## A target mean nearest-neighbour distance among crystals that contain hafnium

This search asks which of 11 crystals that contain hafnium reaches a mean nearest-neighbour distance of 2.241 Å, within 0.020 Å. We use SevenNet-l3i5 in SevenNet and calculate one candidate at a time.

To guide the search, we can use the mean atomic mass of each candidate, which is already known and given in the table.

| candidate | mean atomic mass (u) |
|---|---|
| ZrHf2Pb3O9 (Pmm2) | 81 |
| ZrHfN (Pmn2_1) | 95 |
| ZrHf3Ni7Ge6 (R-3m) | 87 |
| HfMoC2 (R-3m) | 75 |
| Zr2HfTiS8 (Amm2) | 55 |
| BaHfSO2 (P4/mmm) | 76 |
| HfRe2 (P6_3/mmc) | 184 |
| HfWO5 (Cc) | 63 |
| ZrHfAl4C5 (R3m) | 40 |
| Zr2HfVN4 (Pmm2) | 58 |
| Ba3HfTi2O9 (Amm2) | 55 |

A useful guide here comes from earlier results for crystals that contain hafnium. In these, a higher mean atomic mass is mostly found together with a larger mean nearest-neighbour distance, and we chose candidates accordingly.

We begin the search with BaHfSO2 and obtain a mean nearest-neighbour distance of 2.382 Å.

This is too high, so we next take a crystal with a lower mean atomic mass: Ba3HfTi2O9, whose mean atomic mass is 55 u. It gives 2.142 Å.

The last two results define a straight line, which meets the target at a mean atomic mass of about 64 u. Of the remaining candidates, HfWO5 with 63 u is nearest to this, and it gives 1.901 Å.

The result for HfWO5 does not fit the rule of thumb, since it lies further from the target than before. More than the mean atomic mass must play a part, so we keep searching. Since we are below the target, we look for a higher mean atomic mass. For HfMoC2 it is 75 u, and the result is 2.237 Å.

This crystal is therefore the one we set out to find, with 2.241 Å as the target, and no further candidates needed checking.